Target: a minimum direct gap of 2.913 eV for BaCaTi2O6 (Amm2), within 0.005 eV. The biaxial strain in the (001) plane is varied, and each run is calculated with r2SCAN in GPAW. The available settings are limited to -1.5, -1, -0.5 and 0 %.

Starting at −0.5 %, the result is 2.845 eV.

This is too low, and one run does not show which way to go. A second run at −1.5 % gives 2.910 eV. With the target of 2.913 eV met within tolerance, no further run is needed. The search took two runs.